We search for the pressure that brings the lattice parameter a of Al3GaB2N6 (P3m1) to 2.92 Å within 0.01 Å, using r2SCAN in VASP. Runs are available at 0, 2.5, 5 and 10 GPa and at no other setting.

A first calculation at 0 GPa gives 2.96 Å. It is known that pressure usually shortens the lattice parameters. As the present result is too high, the search continues with 5 GPa and finds 2.94 Å. From the last two runs, a linear estimate puts the target at about 10.0 GPa. The run at 10 GPa, the nearest available setting, returns 2.92 Å. This falls inside the tolerance, and no further run is needed.